Calculations with PBEsol, carried out in VASP, were used to determine the share of Si replaced by Sn at which the mean nearest-neighbour distance of Si (diamond) equals 2.3674 Å within 0.0200 Å. The search is restricted to the computed settings, namely 0, 25, 50, 75 and 100 %.

The search begins at 100 %, where the result is 2.8310 Å.

The search began at the end of the range of settings. That result exceeded the target, which leaves settings in only one direction. Accordingly, 75 % followed, with a result of 2.6760 Å.

A linear estimate from the last two results places the target near 25 %. The closest setting, 25 %, gives 2.4327 Å.

From the last two points, a linear estimate puts the target at roughly 12 %. The nearest setting is 0 %, where the result is 2.3537 Å.

With this result the target of 2.3674 Å is met within the tolerance, and the search ends.